I have 12 crystals that contain vanadium to choose from, and I want one with a Young's modulus of 245.18 GPa within 6.00 GPa. I compute the Young's modulus for one candidate at a time, with SevenNet-l3i5 in SevenNet 0.13.0.

Before choosing, I collected the formation energy of each candidate from earlier calculations, as shown in the following table.

```json
[
  {"candidate": "HfTiVN3 (P-3m1)", "formation energy (eV/atom)": -1.50},
  {"candidate": "HfVSiC (R3m)", "formation energy (eV/atom)": -0.68},
  {"candidate": "Zr2VN3 (Immm)", "formation energy (eV/atom)": -1.41},
  {"candidate": "VSiGe (F222)", "formation energy (eV/atom)": -0.30},
  {"candidate": "ZrHfVN3 (P3m1)", "formation energy (eV/atom)": -1.47},
  {"candidate": "TiVMnFe (P4mm)", "formation energy (eV/atom)": -0.36},
  {"candidate": "TiVGe4 (F222)", "formation energy (eV/atom)": -0.28},
  {"candidate": "Zr3VMo2N6 (P3m1)", "formation energy (eV/atom)": -0.92},
  {"candidate": "HfVN2 (P4/mmm)", "formation energy (eV/atom)": -1.37},
  {"candidate": "VWCN (P3m1)", "formation energy (eV/atom)": -0.49},
  {"candidate": "HfVNiSi2 (I-4m2)", "formation energy (eV/atom)": -0.60},
  {"candidate": "ZrVN2 (P-3m1)", "formation energy (eV/atom)": -1.11}
]
```

Earlier results for crystals that contain vanadium show that those with a higher formation energy mostly have a lower Young's modulus, and I used this to guide my choice.

The first candidate is TiVMnFe, with a Young's modulus of 105.13 GPa.

The value is below the target. I therefore chose ZrVN2, with its lower formation energy of -1.11 eV/atom, and got 271.04 GPa.

Drawing a straight line through the two latest results suggests a formation energy of roughly -0.99 eV/atom. The closest remaining crystal is Zr3VMo2N6, at -0.92 eV/atom, which yields 245.70 GPa.

With this result, I have found the crystal I was looking for, after three runs.